The aim here is to find the strain along [010] under uniaxial stress at which the density of Al3GaAs2P2 (Pm) comes to 3.568 g/cm³, within 0.004 g/cm³. Each step is a PBEsol calculation run in ABINIT 10.8.3. Calculations are available only at -4.5, -3, -1.5 and 0 %, so the answer has to be one of these settings.

Starting at −3 %, we find 3.541 g/cm³. The value so far is too low. Since stretching a crystal usually lowers its density, the next setting to try is −4.5 %, which gives 3.571 g/cm³. That is close enough to 3.568 g/cm³, and the search stops after two runs.